The question considered here is the strain along [100] under uniaxial stress at which HfO2 (Pca2_1) attains a volume per atom of 11.375 Å³, with a tolerance of 0.005 Å³. Calculations with optPBE-vdW, carried out in VASP, are used to answer it. Calculations are available only at -0.5, 0, +0.5 and +1 %.

A first calculation at 0 % yields 11.309 Å³. The value obtained so far is too low. Since stretching a crystal usually gives it more volume, the next setting is +0.5 %, which gives 11.341 Å³. A straight line through the two most recent results suggests the target near +1.03 %. The closest available setting is at +1 %, and there the value is 11.373 Å³. This lies within the tolerance, and no further runs are required.